Selecting from films with (0001) faces by work function

Goal: among 14 films with (0001) faces, a crystal with a work function of 4.994 eV (within 0.060 eV). Each candidate was run singly with PBE in GPAW. Known from previous calculations, the mean nearest-neighbour distance of the candidates was as follows.

| candidate | crystal structure | film | mean nearest-neighbour distance (Å) |
|---|---|---|---|
| Ge3F(0001) | – | 10 Å, H-capped, F at the surface | 2.1247 |
| WSi2(0001) | P6_422 | 11.1 Å | 2.5077 |
| Ru(0001) | hcp | 12.9 Å | 2.6098 |
| Al(0001) | P6_3/mmc | 16.6 Å | 2.8416 |
| GePb(0001) | – | 12 Å, Ge at the surface | 3.1131 |
| Rh(0001) | hcp | 11.0 Å | 2.6801 |
| Zn(0001) | hcp | 12.3 Å | 2.6563 |
| In3Sn2(0001) | – | 14 Å, Sn at the surface | 3.3268 |
| Pb(0001) | – | 15 Å, Pb at the surface | 3.4726 |
| Al3Cu2(0001) | – | 12 Å, Cu at the surface | 2.6098 |
| SnPb(0001) | – | 12 Å, Sn at the surface | 3.3665 |
| Cs(0001) | hcp | 8.8 Å | 5.4589 |
| Sc2Zr3Hf3(0001) | – | 10 Å, Zr at the surface | 3.0095 |
| Co(0001) | P6_3/mmc | 10.1 Å | 2.4468 |

Guide for the choice: in earlier results for films with (0001) faces, those with a larger mean nearest-neighbour distance mostly had a smaller work function.

The first crystal calculated was In3Sn2(0001), with a result of 4.084 eV. Below target, so the search went to Zn(0001), whose mean nearest-neighbour distance of 2.6563 Å is smaller. Result: 3.988 eV. Contrary to the guide, Zn(0001) gave a result further from the target, which showed that the mean nearest-neighbour distance was not all that counted. Search continued. To bring the value up toward the target, a smaller mean nearest-neighbour distance was tried: Ge3F(0001), at 2.1247 Å, which gave 7.016 eV. The last two results, joined by a straight line, placed the target near a mean nearest-neighbour distance of 2.4797 Å. The nearest candidate left, WSi2(0001) at 2.5077 Å, was run next and gave 4.360 eV. A straight line through the last two results put the target at a mean nearest-neighbour distance of about 2.4163 Å. Of those left, Co(0001) came nearest (2.4468 Å) and gave 4.952 eV. The value fell within the tolerance, so the search ended with this crystal.